A crystal with a chosen shear modulus from among crystals of space group Imm2 that contain arsenic

The task is to find one of 12 crystals of space group Imm2 that contain arsenic whose shear modulus is 25.7 GPa, within 0.7 GPa. The shear modulus is obtained from calculations with MACE-MPA-0 in MACE, made for a single candidate at a time. Previous calculations have already established the mean nearest-neighbour distance of the candidates, and these values are listed here.

| candidate | mean nearest-neighbour distance (Å) |
|---|---|
| Al3As2P | 2.4104 |
| Ga8As2PN5 | 2.0771 |
| Al5As4P | 2.4376 |
| Al3In2As5 | 2.5028 |
| AlGa2Sb2As | 2.5937 |
| Al3AsP2 | 2.3890 |
| Ga3AsP2 | 2.3970 |
| In3AsP2 | 2.5966 |
| Ga3As2P | 2.4152 |
| AlIn2As2P | 2.4940 |
| Al2In3As5 | 2.5402 |
| GaIn2AsP2 | 2.4755 |

Earlier results for crystals of space group Imm2 that contain arsenic show that those with a larger mean nearest-neighbour distance mostly have a lower shear modulus. This guides the choice among the candidates. The first candidate is AlGa2Sb2As, whose shear modulus comes out as 27.0 GPa. The value is above the target, and the next candidate is therefore In3AsP2, whose mean nearest-neighbour distance of 2.5966 Å is larger. Its result is 26.1 GPa. With this value inside the tolerance, the crystal in question has been found.